Exercise: which of 12 crystals with the half-Heusler structure has a minimum direct gap of 1.43 eV, within 0.04 eV? The minimum direct gap is calculated with MS2 in GPAW 26.7.0, one candidate at a time.

Start with what is known. Earlier calculations give the following formation energies for the candidates.

```
candidate  formation energy (eV/atom)
NbFeSb                          -0.36
ZrRhAs                          -1.04
LiAlGe                          -0.32
TaTlPt                          -0.11
LiAgS                           -0.65
TaAlPt                          -0.62
HfGaAu                          -0.54
ZrGaAu                          -0.63
TaFeSb                          -0.28
HfRhAs                          -0.95
LiAlSn                          -0.22
TaGaPt                          -0.58
```

What do earlier results tell us? For crystals with the half-Heusler structure, the minimum direct gap is mostly larger when the formation energy is higher. We pick candidates with this in mind. Start with TaFeSb. Its minimum direct gap is 1.58 eV. The result lies above the target. So we turn to NbFeSb, which has a lower formation energy of -0.36 eV/atom. Its value is 1.42 eV. The search ends here, since this crystal is the one we looked for.